Here the target is a Debye temperature of 535 K, within 10 K. There are 10 crystals of space group P4/mmm to choose from. We work through them one at a time with PBE in the unnamed plane-wave code.

Each candidate's mean nearest-neighbour distance is already known from earlier work. Here they are.

| candidate | mean nearest-neighbour distance (Å) |
|---|---|
| BaSnSeO2 | 2.45 |
| Cu2AgSn | 2.79 |
| Ti2MnFe | 2.57 |
| MnFe6Co | 2.45 |
| BaSc4Si3 | 2.85 |
| Li2MgHg | 2.98 |
| BaSnSO2 | 2.39 |
| KLaZr2O6 | 2.24 |
| BaSnTeO2 | 2.55 |
| KTa2AgO6 | 2.17 |

For crystals of space group P4/mmm, earlier results link mean nearest-neighbour distance and Debye temperature. Where the mean nearest-neighbour distance is larger, the Debye temperature is mostly lower. That steers the search. Cu2AgSn comes first. Its Debye temperature is 213 K. A smaller mean nearest-neighbour distance should bring the value up. So we try KLaZr2O6, at 2.24 Å. The result is 540 K. That matches 535 K. The search ends after two runs.